## Crystals of two elements: selection of a candidate by Fermi velocity

The question addressed is which of 15 crystals of two elements reaches a Fermi velocity of 2.6 ×10⁵ m/s, within 0.4 ×10⁵ m/s. The Fermi velocity is obtained candidate by candidate from WC calculations in Quantum ESPRESSO 7.5. Prior to these calculations, all structures were relaxed with r2SCAN. The candidates are listed below together with their mean atomic mass, which is known beforehand.

```
candidate,structure,mean atomic mass (u)
KC2,I4/mmm,21.04
Mn2Al,I4/mmm,45.62
InSb,I-4m2,118.29
Al2In,CdI2 type,56.26
Pt3Rh,Cu3Au type,172.04
TiPd,Pmma,77.14
MoB,Cmcm,53.38
VN,wurtzite,32.47
IrSi2,fluorite,82.80
NbW2,CdI2 type,153.53
KN2,I4/mmm,22.37
TiMo,Cmmm,71.91
ScTe,NiAs type,86.28
MgZr,R-3m,57.76
KO2,I4/mmm,23.70
```

Since earlier results for crystals of two elements show a higher Fermi velocity mostly where the mean atomic mass is higher, the candidates are chosen with this in view.

1. The first candidate is IrSi2, with a calculated Fermi velocity of 8.1 ×10⁵ m/s.
2. Since the result is too high, the search moves to a lower mean atomic mass. The candidate KC2, whose mean atomic mass is 21.04 u, gives 1.0 ×10⁵ m/s.
3. A linear estimate from the two latest results gives a mean atomic mass of approximately 34.96 u. Of the candidates not yet calculated, VN lies nearest at 32.47 u, and it yields 2.4 ×10⁵ m/s.

This result matches the target within the tolerance, so the crystal is the one being looked for. The search required three runs.